We want the pressure at which InNi2 (P6_3/mmc) has a lattice parameter a of 4.2822 Å, to within 0.0030 Å. The runs below use PBE in VASP. Only the settings 0, 2, 4 and 6 GPa can be used here, so any value in between has to be judged from these runs.

We start at 0 GPa. This gives 4.3197 Å. The current value is too high, and pressure usually shortens the lattice parameters. This points to 2 GPa as the next setting. The run gives 4.2997 Å. A straight line through the last two runs reaches the target at about 3.7 GPa. The nearest available setting is 4 GPa, which gives 4.2818 Å. This is acceptably close to the target of 4.2822 Å, so the search is complete.